To find the thickness of a film with (11-20) faces at which TaNbN2 (P-6m2) has a work function of 4.01 eV, within 0.01 eV, a series of PBE calculations was run in VASP. Only the settings 4.4, 5.9, 7.4 and 8.9 Å were available for the runs.

A first calculation at 5.9 Å returns 4.21 eV. The first value lies above the target, but with only one point the direction is unclear. A second run at 7.4 Å gives 4.24 eV.

The last step took the value further from the target, so 4.4 Å, on the other side, is tried next, with a result of 4.01 eV. This is within the tolerance of the target, so the search ends here.